Search of crystals of space group R-3 for a set value of density of states near the Fermi level

The aim is to find which of 8 crystals of space group R-3 has a density of states near the Fermi level of 0.293 states/eV per atom, to within 0.020 states/eV per atom. The density of states near the Fermi level is calculated with r2SCAN in the unnamed code, one candidate at a time. Known values of mean atomic mass for the candidates are as follows.

| candidate | mean atomic mass (u) |
|---|---|
| NiMoO3 | 40.5 |
| Sn | 118.7 |
| Ta6Nb | 168.4 |
| AgBiO3 | 73.0 |
| Ba2SrRuS6 | 65.6 |
| Ba2SrRuSe6 | 93.7 |
| Ba2SrRuO6 | 55.9 |
| CoPtH6 | 32.5 |

Among crystals of space group R-3, a higher mean atomic mass has mostly gone with a higher density of states near the Fermi level in earlier results, and the choice of candidates is guided by this.

1. Beginning with Ba2SrRuO6, the result is 0.540 states/eV per atom.
2. Since the result exceeds the target, CoPtH6 is chosen next for its lower mean atomic mass of 32.5 u. Its value is 0.072 states/eV per atom.
3. On a straight line through the two latest results, the target corresponds to a mean atomic mass of about 43.5 u. Among the remaining candidates NiMoO3 is nearest, with 40.5 u. Its value is 0.299 states/eV per atom.

The search therefore ends here, after three runs, with this crystal as the answer.